**Search over pressure for the lattice parameter a of AlInCdO4 (R3m)**

Target: lattice parameter a of 3.329 Å for AlInCdO4 (R3m), within 0.002 Å. Setting to vary: pressure. Calculations with MACE-MPA-0+D3(BJ) in MACE 0.3.16. The available settings are 0, 1.5, 3, 4.5 and 6 GPa. Nothing in between can be run.

Initial setting 6 GPa. Got 3.281 Å. So far the value is too low. We know that pressure usually shortens the lattice parameters. That points to 4.5 GPa, which gives 3.293 Å.

By a straight line through the last two points, the target lies at about 0.0 GPa. The run at 0 GPa, the closest setting available, gives 3.330 Å. The result is within the tolerance. The search is finished after three runs.